# Finding the strain along [001] under uniaxial stress that gives Cu (fcc) a chosen density

What strain along [001] under uniaxial stress gives Cu (fcc) a density of 9.61 g/cm³, within 0.01 g/cm³? LDA calculations in VASP provide the answer. Calculations are available only at -1.5, 0, +1.5 and +3 %.

The first result, at 0 %, is 9.64 g/cm³. So far the result is too high, and stretching a crystal usually lowers its density. The search therefore continues with +3 %, giving 9.58 g/cm³. Through the last two results, a straight line meets the target at about +1.5 %, so the next run is at +1.5 %. It gives 9.61 g/cm³. That is close enough to 9.61 g/cm³. The search needed three runs in all.